Goal: a volume per atom of 30.125 Å³ (within 0.050 Å³) for Y3ZnTlP4 (P-43m), reached by changing the biaxial strain in the (001) plane. Calculations were done with PBE in the unnamed plane-wave code. Only the settings -1.6, -0.8, 0, +0.8 and +1.6 % were available for the runs.

A first run was made at 0 % and gave 30.344 Å³. Because stretching a crystal usually gives it more volume and the last result was too high, the next setting followed directly: −0.8 %. Its run gave 30.099 Å³. With that, the target was met and the search was closed.